### Finding the share of In replaced by Ga at which In2AsP (P-4m2) attains a chosen Young's modulus

I sought the share of In replaced by Ga at which the Young's modulus of In2AsP (P-4m2) reaches 100.56 GPa within 2.00 GPa, using PBE calculations in the unnamed plane-wave code. Calculations can be carried out only at the following settings: 0, 25, 50, 75 and 100 %.

I began at 0 % and obtained 70.56 GPa.
My first run, at an end of the range of settings, fell short of the target. With every remaining setting on one side of it, I continued with 50 % and obtained 89.20 GPa.
From a linear estimate through the last two points, the target should lie at roughly 80 %. I chose 75 % as the nearest available setting, which gave 99.33 GPa.
This lies within the tolerance around the target of 100.56 GPa, so I ended the search after three runs.